# Searching crystals of space group P6_3mc for a chosen volume per atom

Among 10 crystals of space group P6_3mc, we search for one whose volume per atom equals 22.3 Å³ to within 0.4 Å³. Each candidate is calculated in turn with HSE06 in VASP 6.6.1. We start from the mean atomic mass of the candidates, which is known and listed here.

| candidate | mean atomic mass (u) |
|---|---|
| GeC | 42 |
| SnSiO4 | 35 |
| CaGaAsO | 50 |
| CaAlAsO | 39 |
| CaInAsO | 61 |
| SiSn | 73 |
| CuCSN | 30 |
| Ga4SbP3 | 62 |
| SiGe | 50 |
| SiC | 20 |

Earlier results give a useful pointer here: among crystals of space group P6_3mc, those with a higher mean atomic mass tend, in most cases, to have a larger volume per atom as well.

We begin with SiC, for which the calculation gives 10.3 Å³. As the value is too low, the next candidate should have a higher mean atomic mass. For CaInAsO, with 61 u, the calculation gives 21.4 Å³. Fitting a straight line to the last two results places the target at a mean atomic mass of about 64 u. Among those left, Ga4SbP3 with 62 u comes closest, and the calculation returns 22.2 Å³. That crystal meets the target within the tolerance, so the search concludes here, having taken three runs.